Which of 11 crystals that contain lead has a minimum direct gap of 0.6 eV, within 0.1 eV? To answer this, PBE calculations are run in GPAW on one candidate after another.

Earlier calculations give the formation energy for each candidate, as shown in the following table.

| candidate | formation energy (eV/atom) |
|---|---|
| HgPbSe2 (P3m1) | −0.29 |
| BaZrSnPbO6 (F-43m) | −2.34 |
| SiGePbN4 (Pm) | 0.17 |
| Ti2SnPb3O9 (Cm) | −1.98 |
| CdPbSe2 (P-4m2) | −0.47 |
| TiSnPb2O6 (Fm-3m) | −1.80 |
| ZnPb2Se2S (Cm) | −0.52 |
| Pb3Te2S (I4/mmm) | −0.40 |
| CsPbIF2 (Pmmm) | −2.04 |
| ZnCdPb6Se8 (P2/m) | −0.51 |
| Pb6Se5S (Cm) | −0.48 |

Earlier results suggest a useful rule for crystals that contain lead: where the formation energy is higher, the minimum direct gap is mostly smaller. The search followed this rule in choosing candidates. Starting with CsPbIF2, the calculated minimum direct gap is 3.1 eV. Since the result lies above the target, the next candidate should have a higher formation energy. This is SiGePbN4, with 0.17 eV/atom, and its calculation gives 0.5 eV. This crystal therefore meets the target of 0.6 eV, and no further candidates need to be examined.